The task is to find the biaxial strain in the (10-10) plane at which AlB5N6 (P3m1) has a mean nearest-neighbour distance of 1.5624 Å, within 0.0020 Å. Each trial is a PET-MAD-S 1.6 calculation in UPET 0.3.1. The calculations can be carried out only at the following settings: -3.6, -2.4, -1.2 and 0 %.

At 0 % the calculation gives 1.5775 Å. As the current value is too high and stretching a crystal usually moves its atoms apart, the search moves to −1.2 %. This gives 1.5616 Å. This lies within the tolerance, so we are finished after two runs. Interpolated between the runs, the setting for exactly 1.5624 Å comes out at about −1.14 %.